### Screening crystals of space group P2/m for a target minimum direct gap

To find a minimum direct gap of 3.7 eV within 0.1 eV among 9 crystals of space group P2/m, candidates are calculated one at a time with HSE06 in VASP. All crystal structures were relaxed beforehand with LDA. For all candidates, the mean atomic mass is known beforehand and listed below.

```
candidate  mean atomic mass (u)
AlCdS2Cl                   47.8
HfTi3O8                    37.5
Sc2AlInN4                  36.0
ZrHf3O8                    62.9
InCdS2Cl                   65.4
FeRuSe4                    78.8
ScCdS2Cl                   51.4
FeRuS4                     47.5
ZrTi3O8                    30.2
```

The choice uses the trend found earlier for crystals of space group P2/m: a higher mean atomic mass mostly comes with a smaller minimum direct gap.

The first candidate, AlCdS2Cl, gives 2.8 eV.

A lower mean atomic mass should raise the result, so Sc2AlInN4 (36.0 u) is calculated next, giving 2.7 eV.

Contrary to the rule of thumb, the result moved away from the target with Sc2AlInN4. Factors other than the mean atomic mass play a role, and we go on. Being too low, the result calls for a lower mean atomic mass. ZrTi3O8, with 30.2 u, gives 3.7 eV.

The search therefore ends here, with this crystal as the one sought.